For InAlN2 (P3m1), the biaxial strain in the (10-10) plane is sought at which the minimum direct gap comes to 1.037 eV (within 0.004 eV). Calculations with PBE in GPAW were used for this. Prior to these calculations, the geometries were relaxed using another method, PBEsol. It should be kept in mind that calculations are possible at -3.6, -2.4, -1.2 and 0 % and at no other settings.

Starting at -3.6 %, the result is 1.052 eV.

-2.4 % was taken next, giving 1.037 eV. This follows because the first run, made at an extreme setting, was too high, so only settings on one side were left. This falls within the tolerance, so the search is complete after two runs.